At which share of W replaced by Mo does the lattice parameter c of WSe3 (P4/ncc) reach 11.36 Å, within 0.01 Å? PBE+D3(BJ) calculations in the unnamed plane-wave code answer this. Calculations are available only at 0, 25, 50, 75 and 100 %.

First run: 50 %, giving 11.51 Å. The value lies above the target, and a probe at 25 % follows to find the direction. It returns 11.56 Å. The last step went the wrong way, so 100 %, on the other side, is next. It gives 11.37 Å. This satisfies the tolerance. No more settings are tried.